Target density of MnFeNi6 (P4/mmm): search over biaxial strain in the (001) plane

At which biaxial strain in the (001) plane does the density of MnFeNi6 (P4/mmm) reach 9.05 g/cm³, within 0.01 g/cm³? This is determined by calculations with PBEsol in VASP. No settings other than -3, -2, -1 and 0 % were considered in the calculations.

First, a run at -2 % is performed, giving 9.14 g/cm³. The next run used 0 %, which gave 8.96 g/cm³. This setting was chosen on the side indicated by physics, since stretching a crystal usually lowers its density and the preceding value was too high.

The target is estimated at about -1.0 % by a straight line through the two latest runs. The nearest setting that can be used is -1 %, and it gives 9.05 g/cm³. This value lies within the tolerance, so the search was concluded after three runs.